### Setting the shortest interatomic distance of MoTe2 (P6_3/mmc) by variation of pressure

Calculations (PBE+D3(BJ), the unnamed code) are used to find at which pressure the shortest interatomic distance of MoTe2 (P6_3/mmc) equals 2.729 Å, to within 0.003 Å. Only the settings -2, -1, 0, 0.3, 0.7, 1.5, 5, 7.5 and 10 GPa are available for calculation.

At 0 GPa, 2.716 Å is obtained. Result so far: too low. It is known that pressure usually brings the atoms closer together. Accordingly, −1 GPa was run next and gave 2.722 Å. The last two runs, joined by a straight line, put the target near −2.17 GPa. At −2 GPa, the nearest available setting, 2.729 Å is obtained. This meets the target of 2.729 Å within the tolerance. No further runs were made.

The table below lists each run described above, in the sequence in which it was made.

| pressure (GPa) | shortest distance (Å) |
|---|---|
| 0 | 2.716 |
| −1 | 2.722 |
| −2 | 2.729 |